Which strain along [001] under uniaxial stress brings the mean nearest-neighbour distance of Y2GeS4 (I-4m2) to 2.737 Å, give or take 0.001 Å? Runs with PBE in VASP settle it. The available runs cover 0, +0.75, +1.5 and +2.25 % and nothing in between.

Starting from +0.75 %, the calculation gives 2.723 Å. It is known that stretching a crystal usually moves its atoms apart. With the current value too low, the search moves to +1.5 % and obtains 2.730 Å. A linear estimate based on the last two runs lands at about +2.25 %, so the next run uses +2.25 %, the nearest available setting. It gives 2.737 Å. The value meets the target of 2.737 Å within the tolerance. The search is complete after three runs.